### Finding the share of Si replaced by Sn that gives SiO2 (rutile) a chosen mean nearest-neighbour distance

Suppose we need the mean nearest-neighbour distance of SiO2 (rutile) to be 2.060 Å, within 0.010 Å. We find the share of Si replaced by Sn that achieves this by calculating with PBEsol in GPAW 26.7.0 at one setting after another. Runs were not possible at arbitrary settings. We could use 0, 25, 50, 75 and 100 % and no others.

At 25 %, the starting point, the calculation yields 1.809 Å. That is lower than we want. One run alone does not show which way the setting should change, so a second run follows at 75 %, giving 1.906 Å.

The last step went the right way, but not far enough, so we go further, to 100 %. This gives 2.062 Å. That is close enough to the target of 2.060 Å, and no further runs were needed. In total the search took three runs. If we interpolate between the runs, the setting for exactly 2.060 Å comes out at about 99.7 %.